# NaSn2BiO6 (P4mm): pressure needed for a given mean nearest-neighbour distance

At which pressure does the mean nearest-neighbour distance of NaSn2BiO6 (P4mm) reach 2.1088 Å, within 0.0010 Å? PBE calculations in VASP answer this. The answer is limited to the computed settings, which are 0, 1.5, 3 and 4.5 GPa.

The first run, at 0 GPa, gives 2.1276 Å. The value so far is too high. Since pressure usually brings the atoms closer together, the next run uses 3 GPa, which gives 2.1145 Å. A linear estimate through the last two points gives about 4.3 GPa, so the next run is at 4.5 GPa. It yields 2.1086 Å. The result meets the target of 2.1088 Å within the tolerance. The search is complete.

In the following table, the runs are listed in the order in which they were carried out.

\begin{tabular}{lr}
\hline
pressure (GPa) & mean nearest-neighbour distance (Å) \\
\hline
0 & 2.1276 \\
3 & 2.1145 \\
4.5 & 2.1086 \\
\hline
\end{tabular}